The question addressed is which of 10 crystals of three elements has a minimum direct gap of 1.2 eV, within 0.2 eV. The minimum direct gap is calculated one candidate at a time with rSCAN in VASP. Prior to these calculations, all structures were relaxed with PBE. Each candidate is listed below with its mean atomic mass, which was known beforehand.

| candidate | mean atomic mass (u) |
|---|---|
| Si2GeN4 (P2_1/m) | 26 |
| RbAgCl2 (P-3m1) | 66 |
| Mn2TeSe (P-6m2) | 79 |
| Sc4AlN5 (R-3m) | 28 |
| TaAlO4 (I4_1md) | 45 |
| AlGa4Sb5 (I-4m2) | 91 |
| YScO3 (cubic perovskite) | 36 |
| Si2GeO6 (C2) | 25 |
| LiBO2 (I-42d) | 12 |
| BaAg2S2 (P-3m1) | 83 |

Earlier results for crystals of three elements show that those with a higher mean atomic mass mostly have a smaller minimum direct gap. This trend is used to guide the choice of candidates.

1. A first calculation was made for Si2GeN4, giving 4.2 eV.
2. That is too high, so the next candidate should have a higher mean atomic mass: RbAgCl2, with a mean atomic mass of 66 u. It gives 3.1 eV.
3. The last result lies above the target, which points to a crystal with a higher mean atomic mass. AlGa4Sb5, at 91 u, produces 0.3 eV.
4. From a straight line through the last two points, the target is expected at a mean atomic mass of about 83 u. The run was made for BaAg2S2, whose mean atomic mass of 83 u is closest, giving 1.3 eV.

This is the crystal that was looked for, and no further candidates are examined. In total, four runs were required.